Search over biaxial strain in the (001) plane for a target density in IrMo3 (Pm-3n)

At which biaxial strain in the (001) plane does the density of IrMo3 (Pm-3n) reach 13.01 g/cm³, within 0.03 g/cm³? Calculations with PBEsol in the unnamed code answer this. Runs are possible only at -1.2, 0, +1.2 and +2.4 %.

With -1.2 % as the starting point, the value is 13.43 g/cm³. The value so far is too high. Since stretching a crystal usually lowers its density, the next run moves to 0 %, which gives 13.22 g/cm³.

By a linear estimate, the target lies at about +1.2 %. Running at the nearest setting, +1.2 %, yields 13.01 g/cm³. The target of 13.01 g/cm³ is met within the tolerance, and the search is complete after three runs.